To find the pressure that brings the mean nearest-neighbour distance of W3MoO12 (Pmm2) to 1.861 Å within 0.001 Å, a series of CHGNet 0.3.0 calculations was run in the chgnet package. Calculations are, however, available only at 0, 4, 8 and 12 GPa, so the answer must be drawn from these settings alone.

A first calculation at 0 GPa produces 1.870 Å.

It is known that pressure usually brings the atoms closer together. As the result obtained so far is too high, the search moves accordingly to 8 GPa, where the value is 1.861 Å. The result lies within the tolerance, so no further runs are needed.